**Crystals that contain lithium screened for band gap**

The search looks among 14 crystals that contain lithium for one with a band gap of 5.352 eV ± 0.200 eV. Candidates are calculated one by one with HSE06@PBE in GPAW 26.7.0. Before the property calculations, each structure was relaxed with PBEsol.

Already available is the mean atomic mass of every candidate, as shown below.

| candidate | mean atomic mass (u) |
|---|---|
| LiPN2 (I-42d) | 16 |
| RbLiTaNbO6 (R3m) | 46 |
| LiNbSO2 (Cc) | 33 |
| Na3LiS4 (P-6m2) | 26 |
| LiHf2SbO6 (I-42m) | 58 |
| Li2NbPO6 (R3) | 23 |
| LiBeBO3 (P-1) | 12 |
| LiHF2 (I4/mcm) | 11 |
| LiNbO3 (R3) | 30 |
| BaCaLi2H6 (Fm-3m) | 20 |
| NaLiMgGeO4 (C2/m) | 24 |
| Li8Se3O (Pm-3m) | 26 |
| Li6ICl5 (Cmmm) | 29 |
| Cs2LiBiBr6 (Fm-3m) | 96 |

Among crystals that contain lithium, a higher mean atomic mass has mostly gone with a smaller band gap in earlier results, and the search uses this as a guide. First, RbLiTaNbO6 is calculated. Its band gap is 4.253 eV. Since the value is below the target, the next candidate has a lower mean atomic mass: LiNbSO2 at 33 u, giving 1.859 eV. The result for LiNbSO2 moved away from the target, against the rule of thumb, so the mean atomic mass is not all that counts. The search continues. Since the value is below the target, the next candidate has a lower mean atomic mass: LiHF2 at 11 u, giving 10.290 eV. A linear estimate from the last two results points to a mean atomic mass near 24 u. The closest remaining candidate is NaLiMgGeO4, at 24 u, with 4.820 eV. Linear estimate from the last two results: a mean atomic mass of about 23 u. Nearest remaining candidate: Li2NbPO6 (23 u). Result: 5.283 eV. This value matches the target of 5.352 eV within the tolerance, so the search ends with this crystal.